Suppose a change in volume per atom of −1.012 % is required, within 0.100 %. Which of 9 point defects in crystals that contain selenium provides it? We calculate candidates one at a time, using VASP with r2SCAN+D3(BJ). From earlier calculations we already have the distance to the site's neighbours for every candidate:

```
candidate,crystal structure,defect,mean distance to neighbours (Å)
Zr3Se4S2,P-3m1,"As-doped, cell of 36 atoms",2.66
ZrSnSeS3,P3m1,"Sb-doped, cell of 24 atoms",2.90
Ga3InSe3S,P3m1,"Sn-doped, cell of 32 atoms",2.66
CdPSe3,R-3,25% S,2.36
Mo4Se5S3,Cm,20% P,2.39
Ga4Se3S,Pm,"As-doped, cell of 32 atoms",2.39
WMo3Se2S6,Cm,"Ta-doped, cell of 24 atoms",2.47
W3MoTe4Se4,Pm,12.5% Br,2.60
ZrSnSe3S,P3m1,"Al-doped, cell of 24 atoms",2.58
```

Among point defects in crystals that contain selenium, earlier results show that the change in volume per atom is mostly larger where the distance to the site's neighbours is larger. This rule guides the search.

A first calculation on As-doped Zr3Se4S2 returns −0.499 %.

To bring the result down, the search picks a crystal with a smaller distance to the site's neighbours: Al-doped ZrSnSe3S (2.58 Å). It gives −2.137 %.

Drawing a straight line through the last two points suggests a distance to the site's neighbours of roughly 2.63 Å. We take W3MoTe4Se4 with 12.5% Br, with 2.60 Å, and obtain −0.962 %.

With this crystal the search ends after three runs.